Search over the strain along [001] under uniaxial stress for a target band gap of YIn2Cu3O6 (C2/m)

We searched for the strain along [001] under uniaxial stress that brought the band gap of YIn2Cu3O6 (C2/m) to 1.068 eV, within 0.004 eV, using PBEsol calculations performed with SIESTA 5.4.2. The grid of settings comprised -1.2, 0, +1.2 and +2.4 % only.

The first run, at +2.4 %, gave 0.982 eV. Since the result from the extreme setting used first was too low, all remaining candidates lay on one side of it. The run with 0 % followed and yielded 1.046 eV. From the last two points, a linear estimate put the target at roughly -0.8 %. The closest setting, -1.2 %, was used next and gave 1.068 eV. With this result inside the tolerance, the search ended.